We want to find, among 12 crystals of space group Pm, a crystal whose volume per atom is 10.5 Å³, allowing 0.5 Å³. The volume per atom is calculated for one candidate after another with r2SCAN in the unnamed code. The table below lists the known mean atomic mass of each candidate.

| candidate | mean atomic mass (u) |
|---|---|
| Mg2SiSnN4 | 31.4 |
| Si5GeN8 | 23.2 |
| Cs2AsPH4O8 | 31.5 |
| Ge3SnC4 | 48.1 |
| VPdSiGe | 64.5 |
| Y2Au2SO3 | 81.5 |
| MgZnCd2TeS3 | 67.3 |
| Ni3PtSiGe3 | 77.1 |
| TiTaNbCN2 | 60.3 |
| HfSi7C8 | 29.4 |
| SiGe6Sn | 72.8 |
| Ti3CoNi4Si4 | 45.8 |

For crystals of space group Pm, earlier results suggest that where the mean atomic mass is higher, the volume per atom is mostly larger as well. That points us toward the next candidate.

Our first choice is TiTaNbCN2. The result is 11.3 Å³. That is too high, so we turn to a crystal with a lower mean atomic mass: Ge3SnC4, whose mean atomic mass is 48.1 u. It gives 13.4 Å³. With Ge3SnC4, the value went the wrong way despite the rule of thumb. Evidently the mean atomic mass is not the only factor, and the search goes on. We are above the target, so we move to a lower mean atomic mass and take Cs2AsPH4O8 (31.5 u). The result is 15.0 Å³. The result for Cs2AsPH4O8 moved away from the target, against the rule of thumb, so the mean atomic mass is not all that counts. We continue with the search. We are above the target, so we move to a lower mean atomic mass and take Si5GeN8 (23.2 u). The result is 10.7 Å³. This crystal satisfies the requirement, and we can stop after four runs.